## ZnGeN2 (Pna2_1): volume per atom against strain along [010] under uniaxial stress

We look for the strain along [010] under uniaxial stress that brings the volume per atom of ZnGeN2 (Pna2_1) to 11.912 Å³. A deviation of 0.010 Å³ is allowed. The method is PBE, in VASP 6.6.1. We can run the calculation at -1.5, 0, +1.5 and +3 % only.

The calculation at -1.5 % comes first. It gives 11.652 Å³. The result is too low. Recall that stretching a crystal usually gives it more volume. We therefore try +1.5 % and get 11.831 Å³. A straight line through the last two runs reaches the target at about +2.9 %. The nearest available setting is +3 %. It gives 11.917 Å³. This meets the target 11.912 Å³. No further runs are needed.